### Tuning the density of Li7NbO6 (R3) by biaxial strain in the (0001) plane

At which biaxial strain in the (0001) plane does the density of Li7NbO6 (R3) come to 3.04 g/cm³, within 0.01 g/cm³? We answer this with calculations using PET-OMat-S in UPET. The setup permits runs at -2, -1, 0, +1 and +2 %. No intermediate or further settings enter the calculation.

At -1 %, the first calculation yields 3.01 g/cm³.

The current value is too low. Since stretching a crystal usually lowers its density, the search moves to -2 %, which gives 3.05 g/cm³.

With this result inside the tolerance around the target of 3.04 g/cm³, the search concludes after two runs.